The question is at which strain along [0001] under uniaxial stress the uniaxial stress of RuBiO3 (R3c) reaches -1.68 GPa, within 0.10 GPa. Calculations with PBE in VASP answer it. Calculations are available only at -1.5, -0.75, +0.75 and +1.5 %, so the answer must be chosen from these settings.

In the first run, at +0.75 %, the value obtained is 0.63 GPa. Because more stretching needs more tensile stress, a value that is too high calls for a move to -0.75 %. That setting gives -0.75 GPa. The last two points, joined by a straight line, meet the target at roughly -1.76 %. The closest available setting is -1.5 %, with a result of -1.67 GPa. The target of -1.68 GPa is thereby reached within the tolerance, after three runs in total.